At which biaxial strain in the (001) plane does the strain normal to the plane of CoSe (P4/nmm) reach −1.4 %, within 0.2 %? Calculations with PBE+D3(BJ) in GPAW answer this. The settings open to calculation are -2, -1, +1 and +2 %, and no others.

Starting at −2 % gives 1.9 %. The current value is too high. It is known that a crystal that is stretched in a plane usually gets thinner across it. The next setting is therefore −1 %, giving 1.0 %. The last two runs, joined by a straight line, put the target at about +1.7 %. The run at +2 %, nearest available, gives −2.8 %. A straight line through the last two runs reaches the target at about +0.9 %. The nearest available setting, +1 %, gives −1.3 %. The result is within the tolerance, and the search stops.